Finding the pressure at which W3MoSe8 (Pmm2) reaches a target lattice parameter a

For W3MoSe8 (Pmm2), which pressure brings the lattice parameter a to 3.2689 Å? We accept a result within 0.0030 Å. Calculations are done with SevenNet-l3i5+D3(BJ), using SevenNet 0.13.0. Only 0, 1.5, 3 and 6 GPa can be used as settings.

Starting at 0 GPa gives 3.2869 Å. So far the value is too high. Physics helps here: pressure usually shortens the lattice parameters. The next run therefore uses 3 GPa and gives 3.2549 Å. Draw a straight line through the last two points. It hits the target near 1.7 GPa. The next run is at 1.5 GPa and gives 3.2702 Å. This is within the tolerance. The search ends after three runs.